For BN (wurtzite), the aim is a mean nearest-neighbour distance of 1.5352 Å, within 0.0007 Å, and the shear strain between [1-100] and [11-20] needed for it is sought through calculations with LDA in CP2K. Runs could be performed at 0, +1.12, +2.25 and +3.38 % and at no other settings.

At 0 %, the first run yields 1.5494 Å. With the first run placed at the extreme end of the range and its result too high, the search could only move in one direction. +1.12 % was therefore tried next, giving 1.5445 Å. The last two runs, joined by a straight line, point to about +3.2 %. The closest available setting, +3.38 %, gives 1.5349 Å. The result falls within the tolerance, which concluded the search.

The runs described above are collected in the table below, in the order in which they were carried out.

| strain (%) | mean nearest-neighbour distance (Å) |
|---|---|
| 0 | 1.5494 |
| 1.12 | 1.5445 |
| 3.38 | 1.5349 |